The aim is an ionisation energy of 5.76 eV (within 0.08 eV) among 11 films with (11-20) faces. r2SCAN calculations in VASP 6.6.1 treat one candidate at a time. Crystal structures were relaxed beforehand with PBEsol. As a starting point, the table below gives the band gap of each candidate from earlier calculations.

| candidate | crystal structure | film | band gap (eV) |
|---|---|---|---|
| Cd5SeS4(11-20) | R3m | 6.2 Å | 2.12 |
| Al2TeC(11-20) | R3m | 9.1 Å | 0.72 |
| Y2MgC2(11-20) | P-6m2 | 7.5 Å | 0.20 |
| KNaI2(11-20) | R-3m | 9.4 Å | 4.18 |
| Pb5TeSe4(11-20) | R-3m | 8.7 Å | 1.25 |
| Ga4InP5(11-20) | R3m | 3.9 Å | 2.09 |
| In2SbP(11-20) | P3m1 | 4.4 Å | 1.83 |
| AlGaPN(11-20) | P3m1 | 7.0 Å | 1.64 |
| CaCuP(11-20) | P6_3/mmc | 4.0 Å | 1.12 |
| CaAlAs(11-20) | P3m1 | 5.9 Å | 0.40 |
| TaAgO3(11-20) | R-3c | 8.2 Å | 2.16 |

For films with (11-20) faces, earlier results show that a larger band gap mostly goes with a higher ionisation energy. This trend guides the choice of the next candidate. Starting with CaCuP(11-20) yields 3.86 eV. A larger band gap is needed, and Cd5SeS4(11-20) (2.12 eV) is calculated next, returning 6.03 eV. Next comes Ga4InP5(11-20), whose band gap of 2.09 eV is closest to the linear estimate of 2.00 eV. Its result is 5.77 eV. This identifies the crystal sought, which concludes the search.